The target is a band gap of 5.480 eV for Li8HfO6 (R-3), to within 0.010 eV. The setting varied is biaxial strain in the (0001) plane, and each run uses AM05 in Quantum ESPRESSO. The crystal structures had been relaxed with PBEsol before these calculations. Calculations are available only at the following settings: -1.5, 0, +1.5 and +3 %.

A first calculation at +3 % returns 5.296 eV.

Too low a value at the very first setting, which lies at one end of the range, leaves settings on one side only. Of these, 0 % is tried next and gives 5.538 eV.

With the target bracketed by 0 % and +3 %, a run at +1.5 % follows and yields 5.476 eV.

With that, the result lies within the tolerance, and the search stops after three runs.

By interpolation, the setting for exactly 5.480 eV is about +1.40 %.